### Si2GeN4 (Cc) and strain along [010] under uniaxial stress: a step-by-step search for a wanted band gap

Here we search for the strain along [010] under uniaxial stress that brings the band gap of Si2GeN4 (Cc) to 3.49 eV, to within 0.01 eV. Each trial is a calculation with GFN1-xTB in tblite 0.8.0. Only -0.5, 0, +0.5 and +1 % are available as settings for the runs, and any answer must be chosen from among them.

The first run is made at 0 % and gives a value of 3.54 eV. So far the result is too high. With only one point we do not know which way the setting should move, so a second run at +1 % follows, giving 3.44 eV. A straight line through the last two runs reaches the target at about +0.50 %. The nearest setting available is +0.5 %, and it gives 3.49 eV. This is close enough to 3.49 eV to count as a match, so no further runs are needed. In total we made three runs.